Among 15 crystals of space group I4mm, we search for one whose maximum zone-centre phonon frequency without LO shift equals 506.4 cm⁻¹ to within 20.0 cm⁻¹. Each candidate is calculated in turn with MACE-MPA-0 in MACE.

The mean nearest-neighbour distance of every candidate is already known from earlier calculations and is collected below.

```
candidate   mean nearest-neighbour distance (Å)
HfTiGe2O6                                1.9801
YBiTeO2                                  2.5201
ZrHfTiN3                                 2.1957
HfTiPb2O6                                2.0722
HfTi2CN2                                 2.1000
HfTi2N2O                                 2.1256
Sr3HfSnO7                                2.1909
NbW4Si9Ge                                2.6182
BaMgIrO4                                 2.0751
SrZr2PbO6                                2.1751
InCu2Au2Sb                               2.7308
HfTiSn2O6                                2.0189
SrCuSnO4                                 2.0944
BaSrNbO4                                 2.2167
Y2AlGa2N5                                1.9918
```

For crystals of space group I4mm, earlier results indicate that the maximum zone-centre phonon frequency without LO shift is mostly lower where the mean nearest-neighbour distance is larger. This relation helps in choosing which candidate to try.

We begin with InCu2Au2Sb, for which the calculation gives 156.6 cm⁻¹. Since the value is too low, we move to a crystal with a smaller mean nearest-neighbour distance, namely BaSrNbO4 at 2.2167 Å. Its result is 502.2 cm⁻¹. The search thus ends with this crystal, which matches the target of 506.4 cm⁻¹ within the tolerance. In total it took two runs.